The strain normal to the plane of WMo2 (C2/m) is to be brought to -1.8 %, within 0.2 %, by choosing the biaxial strain in the (001) plane. Each run is an EAM calculation in LAMMPS 22 Jul 2025. Calculations can only be run at the following settings: -2, -1, +1 and +2 %.

Run 1 at -2 %: 1.7 %.

The value so far is too high. Since a crystal that is stretched in a plane usually gets thinner across it, the next setting to try is +1 %, which gives -0.9 %.

A straight line through the two latest results meets the target near +2.0 %, so the next run is at +2 %: -1.8 %.

This meets the target: at +2 % the value is -1.8 %, against -1.8 %, after three runs.

The runs described above are collected in the following table, in the order they were performed.

```
strain (%)  normal strain (%)
-2                        1.7
1                        -0.9
2                        -1.8
```